The question was at which strain along [001] under uniaxial stress the transverse strain of Y2Ga8Co (P4/mmm) would reach 0.6 %, within 0.1 %. Calculations with MACE-MPA-0 in MACE were used to answer it. Calculations could be performed at -2, -1, +1 and +2 %, and at these settings alone.

The first run, at −1 %, gave 0.3 %. The value obtained so far was too low. Since a crystal that is stretched in one direction usually shrinks across it, the next run used −2 %, which gave 0.6 %. With this value inside the tolerance, the search was complete after two runs.